# Reaching a target mean nearest-neighbour distance for Cr4AlGaC2 (P-6m2) by adjusting the biaxial strain in the (0001) plane

We want the mean nearest-neighbour distance of Cr4AlGaC2 (P-6m2) to equal 2.1302 Å, within 0.0006 Å. The setting we vary is the biaxial strain in the (0001) plane. Each run is a PBE calculation in VASP. Keep in mind that only a few settings are available. They are -1, -0.5, 0, +0.5 and +1 %.

Our starting point is 0 %. There the calculation gives 2.1362 Å. The current value is too high. Here the physics helps, since stretching a crystal usually moves its atoms apart. The next setting is therefore −0.5 %. It gives 2.1332 Å. A straight line through the two latest points crosses the target at roughly −1.00 %. So we go to −1 %, the nearest setting. This gives 2.1302 Å. With 2.1302 Å at −1 %, we are within the tolerance. So −1 % is our result. The search needed three runs.